Which of these 12 crystals of space group Pm-3m has an elastic constant C12 of 118.4 GPa, within 5.0 GPa? I calculated the elastic constant C12 with PET-OMat-S in UPET 0.3.1, one candidate at a time.

Earlier calculations already give the volume per atom for all candidates. Here they are:

| candidate | volume per atom (Å³) |
|---|---|
| Al8Pt3Ru5 | 13.74 |
| Sc3GaC | 18.03 |
| Ru3GaC | 12.98 |
| Sc3InB | 20.64 |
| Ca3GeP | 31.35 |
| Zr3WN4 | 11.61 |
| Sc3InC | 18.92 |
| RhRu3N | 12.70 |
| HfCo3C | 11.23 |
| MgNi3C | 11.05 |
| ZnMo3N | 13.73 |
| Sc3AlC | 18.36 |

Among crystals of space group Pm-3m, a larger volume per atom has mostly gone with a lower elastic constant C12 in earlier results, so I let that guide which candidate to try.

I started with Zr3WN4, which gives 137.3 GPa. Above the target, so I went to a larger volume per atom. ZnMo3N (13.73 Å³) gives 126.6 GPa. From a linear estimate over the last two runs, the volume per atom should be about 15.35 Å³. The closest remaining candidate is Al8Pt3Ru5 at 13.74 Å³, which gives 115.6 GPa. That is close enough to 118.4 GPa, so the search ends with this crystal.